The target is a volume per atom of 15.8 Å³ for Li2S (antifluorite), with a tolerance of 0.1 Å³. The biaxial strain in the (110) plane is varied, and each setting is calculated with PBE in Quantum ESPRESSO 7.5. Only the values 0, +1.2, +2.4 and +3.6 % can be sampled in the calculations.

The search begins at +2.4 %, which gives 16.1 Å³. The value is too high at this point. We moved to +1.2 %, since stretching a crystal usually gives it more volume. The new value is 15.8 Å³. This value is close enough to the target. The search is complete after two runs.